The task is to bring the band gap of MgHgSe2 (R3m) to 0.383 eV, within 0.005 eV, by changing the biaxial strain in the (0001) plane. Each run is a vdW-DF-C09 calculation in SIESTA 5.4.2. Only a fixed set of settings can be used. These are -1.6, -0.8, 0, +0.8 and +1.6 %.

At +1.6 %, the first run gives 0.316 eV.

The first run used the setting at one end of the range, and its result was too low. Only settings on one side remain. The next run uses 0 % and gives 0.384 eV. It is within the tolerance. So two runs were enough to reach the target.